We sought the biaxial strain in the (001) plane at which the density of Cr6IrRuN2 (P4/mmm) reaches 9.335 g/cm³ within 0.020 g/cm³, using MACE-MPA-0 calculations in MACE. Calculations are available only at the following settings: 0, +1, +2 and +3 %.

At +1 %, the calculation gives 9.600 g/cm³.

Because stretching a crystal usually lowers its density, a value that is too high indicates on which side the target lies. The next run was therefore made at +2 % and yielded 9.469 g/cm³.

From a linear estimate based on the last two runs, the target should be reached near +3.0 %. The run at +3 %, the nearest available setting, gives 9.337 g/cm³.

This agrees with the target of 9.335 g/cm³ within the tolerance, and the search ends after three runs.

For reference, all calculations are collected below in the sequence in which they were carried out.

```
strain (%)	density (g/cm³)
1	9.600
2	9.469
3	9.337
```